### Biaxial strain in the (001) plane needed for a target strain normal to the plane in CsCdF3 (cubic perovskite)

Target: a strain normal to the plane of −0.91 % for CsCdF3 (cubic perovskite), within 0.10 %. Setting varied: biaxial strain in the (001) plane. Method: r2SCAN in GPAW. Values are available at -2, -1, +1 and +2 %. Other settings have no entries.

At −1 %, the first run gives 0.71 %. The last value was too high. It is known that a crystal that is stretched in a plane usually gets thinner across it. The next run therefore uses +2 %, and the result is −1.26 %.

By a straight line through the last two points, the target lies at about +1.5 %. Nearest setting: +1 %. Result: −0.67 %. The search ends without a match. The target, −0.91 %, falls between the results for +1 % and +2 %. These are neighbouring settings, but neither is close enough. +1 % comes closest, at −0.67 %. Linear interpolation puts the target near +1.4 %.

The following table gives every run in order.

```
strain (%),normal strain (%)
-1,0.71
2,-1.26
1,-0.67
```